Matching a desired elastic constant C33 within a set of crystals of space group P4/mmm

Which of 10 crystals of space group P4/mmm has an elastic constant C33 of 178.1 GPa, within 20.0 GPa? To find out, we calculate the elastic constant C33 of one candidate after another with PET-OMAD-S in UPET.

Previous calculations have established the volume per atom of each candidate. These values are collected here.

```
candidate   volume per atom (Å³)
Ga2CoRu                   12.457
Li2PbPN                   15.213
KN3                       17.002
CaHfCd2Sn4                23.063
HgSnTeSe                  26.707
LaY4Mg5                   27.213
HfSF2                     20.392
TiMoCN                     9.809
ZrTaC2                    11.705
Ag4BN2Cl                  15.407
```

The choice of candidates is guided by earlier results for crystals of space group P4/mmm, in which a larger volume per atom mostly came with a lower elastic constant C33.

The search begins with ZrTaC2. Its calculated elastic constant C33 is 604.1 GPa. To bring the value down, we go to a larger volume per atom. The candidate CaHfCd2Sn4, at 23.063 Å³, gives 102.6 GPa. Following a straight line through the last two results, the target should lie near a volume per atom of 21.353 Å³. The closest remaining candidate, HfSF2 at 20.392 Å³, gives 349.9 GPa. Taken together, the results and the search rule indicate that the wanted crystal should have a volume per atom in the range from 20.392 Å³ to 23.063 Å³. None of the untried candidates has a volume per atom in this range, so the search stops here. Of all crystals computed, CaHfCd2Sn4 came closest, with 102.6 GPa.